**A search over biaxial strain in the (010) plane for a given density in Ge2TeSe (Pmn2_1)**

The question is at which biaxial strain in the (010) plane the density of Ge2TeSe (Pmn2_1) reaches 5.68 g/cm³, to within 0.01 g/cm³. We answer it by calculation with r2SCAN+rVV10 in VASP 6.6.1. It is worth stating the constraint explicitly: the only settings available for runs are -1.2, 0, +1.2 and +2.4 %.

Starting at 0 %, we find 5.58 g/cm³. The value so far is too low. Since stretching a crystal usually lowers its density, the next setting should lie on the side this indicates, and so we take -1.2 %, which gives 5.68 g/cm³. This result is within the tolerance, so the search is finished.